## Finding a crystal with a chosen density among crystals of two elements

The question is which of 14 crystals of two elements has a density of 7.888 g/cm³, within 0.500 g/cm³. I calculate the density for one candidate at a time with SevenNet-0 in SevenNet 0.13.0. The table lists the known mean atomic mass of each candidate.

| candidate | structure | mean atomic mass (u) |
|---|---|---|
| Ni2B | I4/mcm | 42.73 |
| LaNi5 | P6/mmm | 72.06 |
| NiB | CsCl type | 34.75 |
| Ni4N | P-43m | 49.76 |
| TiIr3 | Cu3Au type | 156.13 |
| NbCo2 | cubic Laves | 70.26 |
| Li3Ga2 | R-3m | 32.05 |
| MgO | wurtzite | 20.15 |
| Al2O3 | R-3c | 20.39 |
| SiO2 | I-42d | 20.03 |
| Ta3B2 | P4/mbm | 112.89 |
| MoAs | I4_1md | 85.44 |
| MnIr | P4/mmm | 123.58 |
| Al2O3 | C2/m | 20.39 |

Among crystals of two elements, a higher mean atomic mass has mostly gone with a higher density in earlier results. I let this guide my choice. The first candidate is MoAs, which gives 8.638 g/cm³. Since the result exceeds the target, I choose LaNi5, with a lower mean atomic mass of 72.06 u. It yields 8.423 g/cm³. The linear estimate points to a mean atomic mass of about 38.77 u. I take Ni2B, whose mean atomic mass of 42.73 u is nearest among the remaining ones, and get 8.083 g/cm³. The result is close enough to 7.888 g/cm³, so this crystal is my answer.